The aim is to find the share of Sc replaced by Al at which the maximum zone-centre vibration frequency of YSc5N6 (P2/m) comes to 819.3 cm⁻¹, within 7.0 cm⁻¹. Calculations with PET-MAD-S 1.6+D3(BJ) in UPET 0.3.1 are used for this. The available settings are limited to 0, 20, 60 and 80 %, and no runs can be made at other values.

The initial run at 60 % gives a value of 769.2 cm⁻¹. This is too low. One run does not show which direction to take, so a second run is made at 0 %. It gives 670.0 cm⁻¹. A straight line through the last two runs reaches the target at about 90 %. The nearest setting available is 80 %, which gives 817.8 cm⁻¹. The target is reached at 80 %, where the value is 817.8 cm⁻¹.